The task was to find the pressure at which the volume per atom of HfTi3Si2Ge2 (Pm) reached 15.205 Å³, within 0.030 Å³. This was answered with calculations using LDA in SIESTA. Only the settings 0, 1.5, 3, 4.5 and 6 GPa were accessible to the calculations.

We started at 0 GPa, which gave 15.361 Å³. So far the value had been too high. It is established that pressure lowers the volume per atom, so 1.5 GPa was chosen for the next run, and it gave 15.216 Å³. With this result inside the tolerance, the search was complete after two runs.